### Controlling the lattice parameter c of SrPd2As2 (I4/mmm) with the pressure: a worked exercise

The task is to find the pressure that brings the lattice parameter c of SrPd2As2 (I4/mmm) to 10.32 Å, within 0.01 Å. Each run is a calculation with r2SCAN in VASP. Only the settings 0, 2, 4 and 8 GPa are available for the calculations.

We begin at 8 GPa. The result is 10.12 Å. Physics helps here: pressure usually shortens the lattice parameters. The current value is too low. So we move to 2 GPa. Its result is 10.26 Å. The linear estimate is -0.6 GPa. Of the available settings, 0 GPa is nearest. It yields 10.32 Å. That is close enough to 10.32 Å. No further run is needed.